For MgAg2GeS4 (Ama2), the question is which share of S replaced by Te brings the density to 4.19 g/cm³, within 0.06 g/cm³. This is answered by calculations with PET-MAD-S 1.6+D3(BJ) in UPET 0.3.1. Runs are limited to 0, 25, 62.5, 87.5 and 100 %, and no intermediate settings are available.

The initial calculation at 62.5 % yields 5.19 g/cm³. Because this is above the target and one run cannot show the trend, a second run at 25 % is needed. It yields 4.70 g/cm³. This step went the right way without reaching the target. Continuing in the same direction to 0 % gives 4.16 g/cm³. The result is within the tolerance of the target value, so no further runs are needed. From an interpolation between the runs, exactly 4.19 g/cm³ would lie near 1.4 %.